This search goes through 10 crystals of space group R3m that contain germanium to find a volume per atom of 20.80 Å³, within 0.60 Å³. One candidate is calculated at a time, using LDA in CP2K 2026.2.

The mean atomic mass is already known for every candidate:

| candidate | mean atomic mass (u) |
|---|---|
| InGe2SbTe5 | 113.3 |
| GeSnAs2 | 85.3 |
| SiGe3 | 61.5 |
| Sc2Ge2Te5 | 97.0 |
| Sc2GeTe2Se2 | 82.2 |
| Si12Ge3Sn | 42.1 |
| Ge3Sn | 84.1 |
| Al4GeC2 | 29.2 |
| Si3GeSn2C4 | 44.2 |
| Si3Ge4Sn3 | 73.1 |

Among crystals of space group R3m that contain germanium, a higher mean atomic mass mostly goes with a larger volume per atom, according to earlier results. The search uses this as a guide.

The first calculation, for Sc2GeTe2Se2, gives 26.36 Å³. Since the value is too high, SiGe3 is chosen next for its lower mean atomic mass, 61.5 u. It gives 21.19 Å³. That settles it: this is the crystal that was looked for.